Setting the density of Y (hcp) by adjusting the biaxial strain in the (11-20) plane

The density of Y (hcp) should come to 4.80 g/cm³, within 0.01 g/cm³. Runs with PBEsol in the unnamed plane-wave code search for the biaxial strain in the (11-20) plane that gives it. Settings are limited to -1.5, -0.75, 0, +0.75 and +1.5 %.

The first run, at +0.75 %, gives 4.66 g/cm³.

The value so far is too low. Since stretching a crystal usually lowers its density, the next run uses 0 %, which gives 4.71 g/cm³.

A straight line through the last two runs reaches the target at about -1.35 %. The nearest available setting, -1.5 %, gives 4.80 g/cm³.

That is close enough to the target of 4.80 g/cm³, and the search stops after three runs.

All runs described above, in the order they were made:

```
strain (%)  density (g/cm³)
0.75                   4.66
0                      4.71
-1.5                   4.80
```